Here, PBEsol+D3(BJ) calculations in GPAW 26.7.0 locate the biaxial strain in the (010) plane that gives Si3SnO8 (C2/m) a minimum direct gap of 3.15 eV to within 0.02 eV. The calculations use crystal structures relaxed beforehand with another method, PBEsol. Runs are possible at -2, -1, 0, +1 and +2 % only.

A first run at 0 % returns 3.34 eV. The result lies above the target. A second run at +1 % shows the direction and gives 3.24 eV. A straight line through the two latest results meets the target near +1.9 %. The closest available setting is +2 %, which gives 3.15 eV. This lies within the tolerance, so the search stops here.